The search here runs through 10 crystals of space group P4/nmm, looking for a maximum zone-centre phonon frequency without LO shift of 399 cm⁻¹ within 20 cm⁻¹. Each candidate is calculated in turn with PBEsol, using VASP. Previous calculations supply the mean nearest-neighbour distance for all of the candidates, collected here.

```
candidate  mean nearest-neighbour distance (Å)
LiBeSb                                    2.63
SrZnSbF                                   2.61
SrCdF4                                    2.40
NbAlC                                     2.08
Cu2Ge                                     2.45
NbWC                                      2.09
ScCuAs2                                   2.60
RbKO                                      2.56
NaZnAs                                    2.73
NaCuS                                     2.55
```

For crystals of space group P4/nmm, earlier calculations suggest that the maximum zone-centre phonon frequency without LO shift is mostly lower when the mean nearest-neighbour distance is larger. The choice of candidates follows that trend. To begin, NaZnAs is calculated. Its maximum zone-centre phonon frequency without LO shift is 226 cm⁻¹. Below the target, then. Next in line is RbKO, chosen for its smaller mean nearest-neighbour distance of 2.56 Å, and it gives 344 cm⁻¹. Going by a straight line through the last two results, the target should sit at a mean nearest-neighbour distance of about 2.48 Å. Next comes Cu2Ge (2.45 Å), giving 226 cm⁻¹. Against expectation, Cu2Ge lands further from the target. Clearly mean nearest-neighbour distance alone does not decide the outcome, and the search continues. To bring the value up, a crystal with a smaller mean nearest-neighbour distance is chosen: NbAlC, at 2.08 Å. It gives 606 cm⁻¹. Above the target, then. Next in line is SrCdF4, chosen for its larger mean nearest-neighbour distance of 2.40 Å, and it gives 386 cm⁻¹. This is the crystal the search was looking for, found after five runs.